Goal: a lattice parameter a of 3.1722 Å for WMoSeS3 (P3m1), within 0.0010 Å, by choice of pressure. The runs are done with PBE+D3(BJ) in VASP 6.6.1. Only the settings 0, 1, 2 and 3 GPa are available for runs.

The search begins at 0 GPa, with a result of 3.1809 Å.

It is known that pressure usually shortens the lattice parameters. The value so far is too high, so the next run uses 2 GPa, with a result of 3.1628 Å.

The linear estimate from the last two runs is about 1.0 GPa. We use the closest setting, 1 GPa, and get 3.1716 Å.

The result lies within the tolerance, and the target of 3.1722 Å is met after three runs.